For Cd3Br4Cl2 (P-1), the biaxial strain in the (100) plane is sought at which the band gap equals 3.44 eV to within 0.01 eV. The calculations employ r2SCAN and were run in Quantum ESPRESSO 7.5. All calculations start from structures that had previously been relaxed with r2SCAN+D3(BJ). The available settings are limited to -3.6, -2.4, -1.2 and 0 %, and calculations at intermediate values are not possible.

The initial run was made at 0 % and produced 3.30 eV. The starting setting was the most extreme one available. Its value fell short of the target. Settings on the far side do not exist, so the search moved the other way. With -1.2 %, the value is 3.38 eV. A linear estimate from the last two results places the target at about -2.1 %. The run was made at -2.4 %, the closest setting available, and yielded 3.44 eV. The search is therefore complete, having required three runs in total.